### A wanted volume per atom and where to find it among crystals of space group Imm2

We now ask which of 13 crystals of space group Imm2 has a volume per atom of 13.156 Å³, within 0.600 Å³, calculating the volume per atom for one candidate at a time with LDA in CP2K 2026.2. The mean atomic mass of each candidate is known beforehand and is listed below.

```
candidate   mean atomic mass (u)
AlGaInAs3                   72.7
Sc3AlN4                     27.2
Si4GeC                      32.8
AlIn2AsN2                   59.9
In3As2P                     87.5
AlGa2SbAs2                  73.0
Cd3SeS2                     80.1
Si3Ge3Sn4                   77.7
SiGe2Sn3                    88.2
In3SbAsP                    95.4
Sc2AlIn2N5                  41.7
Mg2Cd3O5                    46.6
Al2GaSb2As                  73.7
```

Earlier results for crystals of space group Imm2 show that those with a higher mean atomic mass mostly have a larger volume per atom, and this guides our choice among the candidates. Our first choice is AlIn2AsN2, for which we obtain 16.794 Å³. This is too high, so a crystal with a lower mean atomic mass is chosen next: Mg2Cd3O5, with a mean atomic mass of 46.6 u. It gives 14.008 Å³. A straight line through the last two results puts the target at a mean atomic mass of about 42.5 u. Of the crystals left, Sc2AlIn2N5 comes nearest, with 41.7 u, and it gives 11.011 Å³. So the search comes to an end without finding the crystal. If the guiding rule holds, its mean atomic mass ought to lie between 41.7 u and 46.6 u, and the results gathered so far agree with that, but no candidate we have not yet tried has a mean atomic mass in this range. The closest value we obtained was 14.008 Å³, for Mg2Cd3O5.